## Biaxial strain in the (001) plane required for a target volume per atom in Co2NiSe4 (spinel)

To find the biaxial strain in the (001) plane giving Co2NiSe4 (spinel) a volume per atom of 16.04 Å³ (tolerance 0.03 Å³), a series of PBEsol calculations was run in the unnamed plane-wave code. Only the settings -3, -2, -1 and 0 % can be run.

Run 1 at 0 % gives 16.40 Å³. So far the value is too high. It is known that stretching a crystal usually gives it more volume. The next setting is therefore -2 %, which gives 16.04 Å³. The deviation from the target is within the tolerance, which ends the search.